Searching crystals that contain tin for a crystal of given effective hole mass

Which of 12 crystals that contain tin has an effective hole mass of 3.4 mₑ, within 0.1 mₑ? The effective hole mass is computed one candidate at a time with r2SCAN in the unnamed plane-wave code.

Here are the candidates with their minimum direct gap, taken from earlier calculations:

```
candidate	minimum direct gap (eV)
Ge3Sn9O16 (C222)	1.843
YMgGaSnN4 (Pm)	1.295
MgSn2Pb3Te6 (C2/m)	0.820
ZnSnAsP (Cc)	0.760
HfTiSn2O6 (I4mm)	2.485
Si2GeSnO8 (C2)	4.152
MgSn3O4 (Cm)	1.406
SrSnS2 (P2_1/c)	1.743
HfCd2SnO6 (C2/m)	2.459
Si3Ge4Sn (P-4m2)	0.491
SiGe2SnO8 (C2/m)	2.761
NaGaSnS4 (I-4)	2.893
```

Going by past results for crystals that contain tin, those with a larger minimum direct gap mostly show a larger effective hole mass, and the candidate is chosen accordingly. First up: YMgGaSnN4, giving 2.4 mₑ. Fell short. Next, HfCd2SnO6, whose minimum direct gap is larger at 2.459 eV, gives 2.0 mₑ. HfCd2SnO6 breaks the rule of thumb and moves away from the target. The minimum direct gap isn't everything. As the value fell short of the target, Si2GeSnO8, whose minimum direct gap is larger at 4.152 eV, was calculated next and gave 3.4 mₑ. This crystal fits, so the search stops.